Which of 11 crystals that contain bismuth has a minimum direct gap of 1.3 eV, within 0.1 eV? To answer this, candidates are calculated one after another using PBE in VASP 6.6.1.

Earlier calculations give the following values of volume per atom for the candidates.

```json
[
  {"candidate": "Bi2Te3 (Pnma)", "volume per atom (Å³)": 37.69},
  {"candidate": "NaBiS2 (Fdd2)", "volume per atom (Å³)": 24.46},
  {"candidate": "NbBiO4 (P2/c)", "volume per atom (Å³)": 13.61},
  {"candidate": "LaGa2BiO6 (I-42m)", "volume per atom (Å³)": 12.04},
  {"candidate": "Ca4Bi2O (I4/mmm)", "volume per atom (Å³)": 26.97},
  {"candidate": "RbBiP2Se6 (P2_1)", "volume per atom (Å³)": 30.61},
  {"candidate": "CuBiS2 (Pnma)", "volume per atom (Å³)": 22.54},
  {"candidate": "BiPSe4 (Cm)", "volume per atom (Å³)": 33.50},
  {"candidate": "Al3BiAs2O12 (C2)", "volume per atom (Å³)": 15.30},
  {"candidate": "AgBiAsI (P3m1)", "volume per atom (Å³)": 29.75},
  {"candidate": "NaBiO2 (P6_3/mmc)", "volume per atom (Å³)": 19.48}
]
```

Among crystals that contain bismuth, a larger volume per atom has mostly gone with a smaller minimum direct gap in earlier results. This trend is used to choose which candidate to try.

1. The search starts with NbBiO4, which gives 2.3 eV.
2. With the value above the target, a candidate with a larger volume per atom is needed, and NaBiS2 (24.46 Å³) gives 1.3 eV.

The result is within tolerance of the target, which identifies this as the crystal sought.